This entry records a search among 9 crystals of three elements for one with a density of 8.34 g/cm³, within 0.10 g/cm³. Candidates are calculated one after another with PBE, using Quantum ESPRESSO 7.5. Each candidate's mean atomic mass is available beforehand and is given in the table.

```
candidate                  mean atomic mass (u)
Al2NiCu (R3m)                             44.05
Nb6AsP5 (Cm)                              65.60
V4CN3 (Pm-3m)                             32.23
SiGe2C (R3m)                              46.34
TiTaN2 (Imm2)                             64.21
ScAgF4 (R-3m)                             38.14
ZrMo2N3 (P-3m1)                           54.19
LaAlO3 (cubic perovskite)                 42.78
TiIn3N4 (Pm-3m)                           56.04
```

For crystals of three elements, previous results suggest that the density is mostly higher when the mean atomic mass is higher, and the candidates are chosen with this in mind. LaAlO3 is tried first and gives 6.39 g/cm³. The value is below the target. The next candidate has a higher mean atomic mass: ZrMo2N3, at 54.19 u, which gives 8.39 g/cm³. The search is complete after two runs, as this is the crystal sought.